## Target minimum direct gap among crystals of three elements

Which of 12 crystals of three elements has a minimum direct gap of 7.196 eV, within 0.300 eV? I calculate the minimum direct gap with PBE0@PBE in GPAW, one candidate at a time. The crystal structures had been relaxed with PBEsol before these calculations. For all candidates, the mean atomic mass is known in advance:

| candidate | mean atomic mass (u) |
|---|---|
| LuTlS2 (R-3m) | 110.87 |
| Zn2TeSe (R3m) | 84.33 |
| AgBiF4 (Pmn2_1) | 65.47 |
| MgZn3O4 (P3m1) | 35.56 |
| AlGa2N3 (Cc) | 34.74 |
| Zn3WN4 (Pmn2_1) | 54.50 |
| Pb3SeS2 (I4/mmm) | 127.45 |
| ZrSiO4 (P321) | 30.55 |
| CsCaF3 (cubic perovskite) | 46.00 |
| Ga2AsP (F-43m) | 61.34 |
| Cs2SiF6 (Fm-3m) | 45.32 |
| GaIn2P3 (I-4m2) | 65.38 |

My choice was guided by earlier results for crystals of three elements. In these, a higher mean atomic mass mostly comes with a smaller minimum direct gap.

1. For Ga2AsP, the first candidate, I get 2.549 eV.
2. To bring the value up, I pick ZrSiO4, with a lower mean atomic mass (30.55 u), and get 7.127 eV.

This crystal meets the target of 7.196 eV, which ends the search.